Finding a crystal with a given elastic constant C12 among crystals of space group Pm-3m

The search covers 14 crystals of space group Pm-3m. Sought: an elastic constant C12 of 21.9 GPa within 2.0 GPa, calculated with PET-MAD-S 1.6 in UPET 0.3.1, one candidate per run.

Candidates and their volume per atom from prior calculations:

| candidate | volume per atom (Å³) |
|---|---|
| Te | 32.4 |
| In | 27.7 |
| La3AlP | 34.1 |
| Y3PbC | 23.7 |
| Ca3GeSe4 | 25.5 |
| La3InC | 28.2 |
| Ca3PF3 | 21.0 |
| Ca3NF3 | 15.7 |
| TaNb3C4 | 11.3 |
| Ga3InN4 | 10.3 |
| Sc3PbC | 18.8 |
| Ti3AlSi | 19.3 |
| Y3CdN | 22.2 |
| BaB6 | 11.1 |

The choice of candidate relies on earlier results for crystals of space group Pm-3m, in which a larger volume per atom mostly came with a lower elastic constant C12.

Starting with BaB6, the elastic constant C12 comes out as 54.7 GPa.

Since the value is above the target, Ca3NF3 follows, with its larger volume per atom of 15.7 Å³. It gives 31.1 GPa.

A straight line through the last two results puts the target at a volume per atom of about 17.5 Å³. Nearest among those left: Sc3PbC (18.8 Å³), giving 38.2 GPa.

Sc3PbC does not follow the rule of thumb: its result is further from the target. Other factors besides the volume per atom play a part. A larger volume per atom should lower the result. Candidate Y3CdN (22.2 Å³) gives 56.0 GPa.

Contrary to the expected trend, Y3CdN ends up further from the target. The volume per atom does not account for everything. A larger volume per atom should lower the result. Candidate In (27.7 Å³) gives 20.9 GPa.

This crystal meets the target within tolerance, found after five runs. End of search.